## Volume per atom of Ir2RuWO8 (Cmm2) as a function of strain along [100] under uniaxial stress

For Ir2RuWO8 (Cmm2), the volume per atom is to be brought to 11.04 Å³, within 0.01 Å³, by choice of strain along [100] under uniaxial stress. Each run is a calculation with PET-MAD-S 1.6 in UPET. The set of settings for which results can be obtained is limited to 0, +1, +2 and +3 %.

Starting at +2 % gives 10.97 Å³.

The value so far is too low. Since stretching a crystal usually gives it more volume, the next run uses +3 %. It gives 11.04 Å³.

The deviation from the target 11.04 Å³ is within the tolerance. The search ends here.